## Tuning the minimum optical phonon frequency of HfMoN2 (P-6m2) by biaxial strain in the (0001) plane

The aim was to find the biaxial strain in the (0001) plane that brings the minimum optical phonon frequency of HfMoN2 (P-6m2) to 81.3 cm⁻¹, within 2.0 cm⁻¹. I calculated it with r2SCAN in the unnamed code. Only the settings -2, -1, 0, +1 and +2 % are open to calculation here.

I started at 0 %, which gives 97.8 cm⁻¹. Too high, but from one run alone I could not tell which way to move. A second run at −2 % gives 115.3 cm⁻¹. A straight line through the last two runs reaches the target at about +1.9 %. The nearest setting available is +2 %, which gives 82.2 cm⁻¹. This is within the tolerance, so I ended the search here.

The following table repeats each run described above, in the sequence in which it was made.

```
strain (%)  min. optical phonon at Γ (cm⁻¹)
0                                      97.8
−2                                    115.3
2                                      82.2
```